This search finds the biaxial strain in the (001) plane for which ZrSO (P4/nmm) reaches a band gap of 0.899 eV, with a tolerance of 0.010 eV. Runs use PBE in FLEUR MaX-R8.1. The available settings are limited to -1.5, -0.75, 0, +0.75 and +1.5 %. No other values can be run.

Run 1 is at 0 %: 0.788 eV. This is too low, and one run does not show which direction raises it. A second run at -0.75 % gives 0.733 eV. A straight line through the last two runs reaches the target near +1.51 %. The nearest available setting, +1.5 %, gives 0.904 eV. With this result inside the tolerance, the search ends. It took three runs.

The following table summarizes each run in the sequence in which it was carried out.

```
strain (%)	band gap (eV)
0	0.788
-0.75	0.733
1.5	0.904
```